Longitudinal speed of sound across crystals of space group P-43m: search for a target value

Among 11 crystals of space group P-43m, we look for one whose longitudinal speed of sound equals 5.3 km/s, within 0.2 km/s, calculating one candidate after another with AM05 in VASP 6.6.1.

From earlier calculations, the mean nearest-neighbour distance of every candidate is already known:

| candidate | mean nearest-neighbour distance (Å) |
|---|---|
| Be4Te3O | 2.03 |
| In4Sb3P | 2.69 |
| Zn3CdTe4 | 2.67 |
| SiGe7 | 2.44 |
| Si7Ge | 2.36 |
| B4Sb3As | 2.17 |
| CdHg3Te4 | 2.83 |
| Be4SO3 | 1.75 |
| Be4Se3O | 1.94 |
| Si3Ge5 | 2.42 |
| B4SbAs3 | 2.11 |

For crystals of space group P-43m, earlier results indicate that the mean nearest-neighbour distance and the longitudinal speed of sound mostly move in opposite directions. The search therefore picks candidates by their mean nearest-neighbour distance. For the first candidate, Si3Ge5, the calculation yields a longitudinal speed of sound of 5.9 km/s. Since the value is too high, the next choice is SiGe7, with a larger mean nearest-neighbour distance of 2.44 Å. The calculation returns 5.3 km/s. With this result, the crystal matches the target, and the search finishes.